At what pressure does the density of Hf2CoNi2Si4 (Imm2) reach 8.56 g/cm³, to within 0.05 g/cm³? We answer this with calculations using PBE in VASP. The setting cannot be varied freely here, because results can be obtained at 0, 2.5, 5 and 10 GPa and at no other values.

At 0 GPa, the starting point, the result is 7.65 g/cm³. So far the value is too low. Since pressure raises the density, the next setting should lie on the side that corrects this, and we therefore try 2.5 GPa, which gives 7.80 g/cm³.

Since the last step helped but fell short, we go on to 10 GPa, which gives 8.59 g/cm³. This is within the tolerance of the target, so the search ends here.